### Maximum zone-centre phonon frequency without LO shift of BN (P6_3/mmc) as a function of pressure

Aim: find the pressure at which BN (P6_3/mmc) has a maximum zone-centre phonon frequency without LO shift of 1372.91 cm⁻¹, within 2.00 cm⁻¹. Method: rev-vdW-DF2, run in VASP 6.6.1. The available settings are 0, 2, 4 and 8 GPa, and no others.

The first run, at 0 GPa, gives 1339.22 cm⁻¹. The first run used the setting at one end of the range, and its value was too low. Only settings on one side remain, so 4 GPa is next. It gives 1356.35 cm⁻¹. A straight line through the last two runs reaches the target at about 7.9 GPa. The nearest available setting, 8 GPa, gives 1371.79 cm⁻¹. 8 GPa is the answer, with 1371.79 cm⁻¹. In total the search used three runs.